Among 13 crystals that contain aluminium, a crystal is sought whose formation energy lies within 0.030 eV/atom of −0.859 eV/atom. The formation energy is obtained candidate by candidate from PET-OMAD-S calculations in UPET 0.3.1.

Earlier calculations give the following values of the volume per atom for the candidates.

| candidate | structure | volume per atom (Å³) |
|---|---|---|
| ScAl2BiN4 | R-3m | 10.9 |
| ScVAlAs | Pmn2_1 | 16.3 |
| Al3InAs4 | Cm | 24.1 |
| Al2In2BiAs3 | Amm2 | 27.5 |
| LaAl2Pd2 | P4/nmm | 19.2 |
| Al3Ga2As5 | R3m | 22.8 |
| Al2Ga2As3P | Pm | 22.1 |
| Zr2Al3Ga3 | P-4m2 | 16.7 |
| BaAlGeH | P3m1 | 20.8 |
| Al2Cu | antifluorite | 15.7 |
| Al2CuPt | P-3m1 | 15.9 |
| Y6AlInN8 | P-42m | 16.5 |
| Al3Ga2In2P7 | I-4m2 | 21.7 |

Among crystals that contain aluminium, earlier results indicate that a larger volume per atom mostly goes with a higher formation energy. The selection of candidates is guided accordingly.

The search started from Zr2Al3Ga3, for which the calculated formation energy is −0.503 eV/atom.

The result lies above the target. Accordingly, ScAl2BiN4 was selected, whose volume per atom of 10.9 Å³ is smaller. Its calculation yielded −0.853 eV/atom.

This crystal meets the requirement, and the search is accordingly closed.